Among 8 crystals that contain sulfur, we look for one whose maximum zone-centre phonon frequency without LO shift comes to 394.4 cm⁻¹ within 5.0 cm⁻¹, calculating the maximum zone-centre phonon frequency without LO shift with MACE-MPA-0+D3(BJ) in MACE 0.3.16 for one candidate after another. Earlier calculations provide the mean nearest-neighbour distance for every candidate, as collected below.

```
candidate           mean nearest-neighbour distance (Å)
Zn3BeCd4S8 (Pm)                                    2.32
GeSnSe2S2 (Pm)                                     2.51
BaSrSO (P4/mmm)                                    2.86
Mo3Te2Se3S (Cm)                                    2.53
NbCu3Te2S2 (Cmm2)                                  2.40
Mg4HfTiS8 (P222_1)                                 2.42
NaLiTaNbS6 (R3)                                    2.37
Zn3Cd5S8 (Cm)                                      2.41
```

Earlier results for crystals that contain sulfur show that those with a larger mean nearest-neighbour distance mostly have a lower maximum zone-centre phonon frequency without LO shift. This guides the choice among the candidates.

For the first candidate, Zn3BeCd4S8, the maximum zone-centre phonon frequency without LO shift is found to be 507.0 cm⁻¹.

To bring the result down, a crystal with a larger mean nearest-neighbour distance is chosen, namely GeSnSe2S2 at 2.51 Å, and it yields 316.3 cm⁻¹.

On a linear estimate from the last two results, the target corresponds to a mean nearest-neighbour distance of roughly 2.43 Å. The closest remaining candidate is Mg4HfTiS8, at 2.42 Å, which yields 391.4 cm⁻¹.

This meets the target 394.4 cm⁻¹ within the tolerance, and the search among the crystals concludes after three runs.